This memo records a search for the biaxial strain in the (0001) plane at which InCu3O2 (R-3m) reaches a density of 5.82 g/cm³, give or take 0.01 g/cm³. All runs use r2SCAN in the unnamed code. Runs are available only at 0, +1.2, +2.4 and +3.6 %.

Starting point: 0 %, with a result of 5.93 g/cm³. It is known that stretching a crystal usually lowers its density. The value I have is too high, so I stepped to +1.2 % on the appropriate side and obtained 5.88 g/cm³. A linear estimate from the last two points puts the target near +2.6 %. I ran the closest setting, +2.4 %, and got 5.84 g/cm³. Closer, but still short of the target. Going further, to +3.6 %, gives 5.81 g/cm³. This is close enough to the target of 5.82 g/cm³, and the search ends after four runs.

All runs from the steps above appear below in chronological order.

| strain (%) | density (g/cm³) |
|---|---|
| 0 | 5.93 |
| 1.2 | 5.88 |
| 2.4 | 5.84 |
| 3.6 | 5.81 |